Among 10 crystals that contain aluminium, I want the one whose formation energy comes to −0.4743 eV/atom within 0.1000 eV/atom. The formation energy is calculated with MACE-MPA-0 in MACE 0.3.16, candidate by candidate.

Table of mean nearest-neighbour distance for the candidates, taken from earlier calculations:

\begin{tabular}{lr}
\hline
candidate & mean nearest-neighbour distance (Å) \\
\hline
V2Zn3Al3 (C222) & 2.60 \\
GaAl3N4 (Pmm2) & 1.90 \\
MgAlAu (half-Heusler) & 2.70 \\
KNb2AlO6 (P4/mmm) & 2.19 \\
KTi2AlO6 (Amm2) & 1.88 \\
YScAlN3 (I4mm) & 2.09 \\
Al4Ga3InN8 (Cm) & 1.93 \\
BaZrAl2O6 (P2\_1/c) & 1.89 \\
Al4In2As3N3 (Cm) & 2.09 \\
TiAlAg2 (P4/mmm) & 2.80 \\
\hline
\end{tabular}

I go by a trend from earlier results for crystals that contain aluminium: the ones with a larger mean nearest-neighbour distance mostly also have a higher formation energy. The first crystal I calculate is Al4Ga3InN8, with a formation energy of −0.8948 eV/atom. Since the value is too low, I pick YScAlN3, whose mean nearest-neighbour distance is larger at 2.09 Å. Result: −1.3873 eV/atom. Against the rule of thumb, YScAlN3 takes me further from the target. The mean nearest-neighbour distance alone does not decide it, and I go on. Since the value is too low, I pick KNb2AlO6, whose mean nearest-neighbour distance is larger at 2.19 Å. Result: −2.2495 eV/atom. KNb2AlO6 does not follow the guide: its result is further off. So mean nearest-neighbour distance is not the only thing that matters, and I continue. Since the value is too low, I pick TiAlAg2, whose mean nearest-neighbour distance is larger at 2.80 Å. Result: −0.0328 eV/atom. Linear estimate: a mean nearest-neighbour distance of about 2.68 Å. Among the remaining crystals MgAlAu comes closest at 2.70 Å. It gives −0.4082 eV/atom. That is within tolerance: MgAlAu gives −0.4082 eV/atom. Total: five runs.